# Screening of crystals that contain selenium for a target density

To identify a crystal with a density of 5.00 g/cm³ (tolerance 0.10 g/cm³) among 14 crystals that contain selenium, candidates were calculated sequentially with Stillinger-Weber in LAMMPS.

The table below gives the mean atomic mass for each candidate.

| candidate | mean atomic mass (u) |
|---|---|
| Zn3Hg2Te4Se (Imm2) | 118.7 |
| Hg3SeS2 (P3m1) | 124.1 |
| ZnHg3Se2S2 (Cm) | 111.2 |
| Zn2Cd3Se2S3 (Cm) | 72.2 |
| Cd3Hg3Se5S (P3m1) | 113.8 |
| Cd6TeSe3S2 (Pm) | 91.9 |
| ZnSe (P6_422) | 72.2 |
| Hg2SeS (Pmn2_1) | 128.1 |
| Cd2Hg3Te4Se (Imm2) | 141.6 |
| Zn8Hg2Te4SeS5 (R3m) | 83.7 |
| Zn3Cd3SeS5 (Cm) | 64.4 |
| ZnCd3TeSe2S (Amm2) | 90.0 |
| Zn3TeSeS (Imm2) | 72.5 |
| Zn5Te4Se (I-4) | 91.6 |

In earlier results for crystals that contain selenium, mean atomic mass and density mostly increase together. Candidates are chosen accordingly.

The first candidate is Hg2SeS. Its density comes out as 8.00 g/cm³. The result exceeds the target. The next candidate has a lower mean atomic mass: Zn3Cd3SeS5 (64.4 u), which gives 4.69 g/cm³. The result falls short of the target. The next candidate has a higher mean atomic mass: Zn2Cd3Se2S3 (72.2 u), which gives 5.01 g/cm³. This crystal is the one sought, and the search ends.